Task: find the biaxial strain in the (0001) plane at which the mean nearest-neighbour distance of Mg3ZnO4 (R3m) reaches 2.100 Å, within 0.001 Å. Each run calculates the mean nearest-neighbour distance with rigid-ion Morse in LAMMPS. Runs are possible only at -1, 0, +1 and +2 %.

A first run at +2 % yields 2.130 Å. The current value is too high. Since stretching a crystal usually moves its atoms apart, the next run uses 0 %, which gives 2.110 Å. The linear estimate from the last two runs is about -1.0 %. The next run uses the nearest available setting, -1 %, and gives 2.100 Å. With this result inside the tolerance, the search for 2.100 Å is complete.